### Target volume per atom of Hf (hcp): search over pressure

Sought: the pressure that gives Hf (hcp) a volume per atom of 20.8 Å³, within 0.1 Å³. All runs were made with r2SCAN in the unnamed code. No settings other than 0, 0.9, 2.1, 4.5 and 9 GPa were considered in the calculations.

The search is started at 0 GPa, where 22.4 Å³ is obtained.

The next run used 2.1 GPa, which gave 21.9 Å³. This setting was chosen on the side indicated by physics, since pressure lowers the volume per atom and the preceding value was too high.

The target is estimated at about 6.72 GPa by a straight line through the two latest runs. The nearest setting that can be used is 4.5 GPa, and it gives 21.5 Å³.

A straight line through the last two runs reaches the target at about 8.70 GPa. The nearest available setting is 9 GPa, which gives 20.8 Å³.

The deviation from the target is within the tolerance. The search was therefore closed.